# Search over biaxial strain in the (100) plane for a target volume per atom in Co3NiSi8 (C2/m)

At what biaxial strain in the (100) plane does the volume per atom of Co3NiSi8 (C2/m) come to 12.3 Å³, within 0.1 Å³? To answer this, we carried out PBEsol calculations with the unnamed code. Runs could be performed only at -1.5, 0, +1.5 and +3 %.

At 0 %, the first calculation yields 12.6 Å³. At this point the value is too high. It is known that stretching a crystal usually gives it more volume. Following this, we chose −1.5 %, which gives 12.3 Å³. The result falls within the tolerance, which completes the search after two runs.